### GaAs (wurtzite): adjusting pressure to reach a given volume per atom

The question is which pressure gives GaAs (wurtzite) a volume per atom of 22.5 Å³, allowing a deviation of 0.1 Å³. I answer it with GPAW, at the PBE level. I can only run calculations at the following settings: 0, 1.5, 3, 4.5 and 6 GPa.

At 0 GPa the result is 24.0 Å³. The value so far is too high. Since pressure lowers the volume per atom, I move to 3 GPa, which gives 23.0 Å³.

From the last two runs, a straight line points to about 4.5 GPa. At 4.5 GPa, the nearest available setting, the result is 22.5 Å³. This result lies close enough to 22.5 Å³, and the search ends after three runs.